Goal: find the pressure at which Hf3TiS8 (I-42m) has a mean nearest-neighbour distance of 2.447 Å (±0.003 Å). All runs used CHGNet 0.3.0 in the chgnet package. Runs are only available at 0, 3, 6 and 9 GPa.

First run at 9 GPa, result 2.408 Å.
Pressure usually brings the atoms closer together. With the current value too low, that points to 6 GPa, and the run there gives 2.431 Å.
Drawing a straight line through the last two results gives about 3.9 GPa. At 3 GPa, the closest setting, the result is 2.449 Å.
That meets the target of 2.447 Å within the tolerance, so no further runs are needed.